## Searching among crystals that contain arsenic for a given Young's modulus

Among 15 crystals that contain arsenic, which reaches a Young's modulus of 56 GPa to within 9 GPa? UPET 0.3.1 calculations with PET-OMAD-S, one candidate at a time, will tell. Table: mean nearest-neighbour distance of each candidate, from earlier calculations.

```
candidate      structure  mean nearest-neighbour distance (Å)
InMo6As             Pm-3                                 2.53
Al2Ga2InAs4P          Cm                                 2.44
Al2Ga2Sb3As           Pm                                 2.56
Al2B4Sb2AsP3          Cm                                 2.11
B12BiSb2As3P6         Pm                                 2.03
Nb2WMoAs4           Pmm2                                 2.57
OsAs2               Pnnm                                 2.44
Hg2BiSbAs2            Pm                                 2.82
In3AsP2           Cmc2_1                                 2.56
Ga3In3As2P4           Cm                                 2.42
BaSrCd4As4          C2/m                                 2.81
Ta5SbAs3              Cm                                 2.66
Na4Mg3ZnAs4        I-42m                                 2.76
Al2GaIn2Sb4As         C2                                 2.64
AlB4Sb2As3          Imm2                                 2.16
```

Earlier results for crystals that contain arsenic show that those with a larger mean nearest-neighbour distance mostly have a lower Young's modulus. This guides the choice of candidates. First run: Hg2BiSbAs2, giving 28 GPa. Below the target. Next is Na4Mg3ZnAs4, whose mean nearest-neighbour distance is smaller at 2.76 Å, with a result of 50 GPa. This crystal matches the target value 56 GPa, so the search stops after two runs.